Our aim was to identify, among 8 crystals of space group P4/mmm, a crystal with a Debye temperature of 348.7 K to within 20.0 K. Each candidate's Debye temperature was calculated in turn with SevenNet-l3i5 in SevenNet 0.13.0. For each of the candidates, the mean nearest-neighbour distance is available from previous calculations, as shown below.

| candidate | mean nearest-neighbour distance (Å) |
|---|---|
| NaAgSe | 2.85 |
| YInP2 | 2.80 |
| NaYSn2O6 | 2.18 |
| NaYGe2O6 | 2.03 |
| Ca2ZrHfO6 | 2.23 |
| NaYPb2O6 | 2.28 |
| BaSr5GaBiO2 | 2.82 |
| SrHfAl2O6 | 1.99 |

The selection was guided by the trend seen earlier for crystals of space group P4/mmm, in which a larger mean nearest-neighbour distance mostly comes with a lower Debye temperature.

The search opened with NaAgSe, which gave 164.2 K. As that fell short of the target, NaYPb2O6 followed, a crystal with a smaller mean nearest-neighbour distance (2.28 Å), and it gave 339.4 K. The target of 348.7 K is therefore met by NaYPb2O6, with a value of 339.4 K, and two runs were needed to find it.